**Setting the strain normal to the plane of NiCu2Sn (Cmcm) by varying the biaxial strain in the (001) plane**

Which biaxial strain in the (001) plane gives NiCu2Sn (Cmcm) a strain normal to the plane of −0.425 %, within 0.100 %? We address this with PET-OMat-S calculations in UPET 0.3.1. Calculations are available only at -1, -0.5, +0.5 and +1 %.

We start at −1 %. This gives 0.979 %. The result to date is too high. The next step follows from the fact that a crystal that is stretched in a plane usually gets thinner across it. Setting −0.5 % gives 0.488 %. A linear estimate from the last two runs points to about +0.43 %. We run the closest available setting, +0.5 %. This yields −0.485 %. It matches −0.425 % within the tolerance. The search ends after three runs.